Setting the band gap of Mo4Se3S5 (P3m1) through the biaxial strain in the (0001) plane

I looked for the biaxial strain in the (0001) plane at which the band gap of Mo4Se3S5 (P3m1) reaches 0.317 eV, within 0.008 eV, by calculating it with PBE+D3(BJ) in GPAW. Only -2.4, -1.2, 0, +1.2 and +2.4 % can be used as settings.

I started at 0 %, which gives 0.292 eV.

The value is too low. Since one run alone does not indicate the direction, I tried +2.4 % next and obtained 0.190 eV.

That moved the result away from the target, so the next run was on the other side, at -2.4 %. It yields 0.359 eV.

Drawing a straight line through the two most recent results puts the target at roughly -1.2 %. The nearest setting I can use is -1.2 %. It gives 0.322 eV.

That is close enough to the target of 0.317 eV, and no further runs were needed.

For reference, all of these runs are collected in the following table in the order I made them.

```
strain (%)  band gap (eV)
0                   0.292
2.4                 0.190
-2.4                0.359
-1.2                0.322
```